The question was at which strain along [0001] under uniaxial stress the minimum direct gap of Cs2HF (R-3m) reached 4.427 eV, within 0.004 eV. It was answered with HSE06@PBE calculations in GPAW. Structural relaxation had been done beforehand with PBE. Runs were available for -1.2, 0, +1.2 and +2.4 %, and only for these.

Starting at 0 %, the calculation returned 4.458 eV. The value was above the target. With one run only the direction was unknown, so −1.2 % was tried next, giving 4.487 eV. A straight line through the last two runs reached the target at about +1.3 %. The nearest available setting was +1.2 %, which gave 4.430 eV. The search ended here, since the result was within the tolerance.